### Which biaxial strain in the (0001) plane gives HfZn3Ga3 (R-3m) the wanted density

For HfZn3Ga3 (R-3m), the biaxial strain in the (0001) plane that gives a density of 7.830 g/cm³, within 0.009 g/cm³, is sought here with PET-MAD-S 1.6 in UPET 0.3.1. Calculations can be carried out only at the following settings: -1.5, -1, -0.5 and 0 %.

Starting at 0 %, the result is 7.772 g/cm³.

So far the result is too low, and stretching a crystal usually lowers its density. This points to -1 % as the next setting, which yields 7.891 g/cm³.

Drawing a straight line through the last two results points to about -0.49 %. At -0.5 %, the nearest setting available, the result is 7.831 g/cm³.

Here the result falls within the tolerance, which concludes the search.

Below, each run described above appears in the sequence in which it was performed.

| strain (%) | density (g/cm³) |
|---|---|
| 0 | 7.772 |
| -1 | 7.891 |
| -0.5 | 7.831 |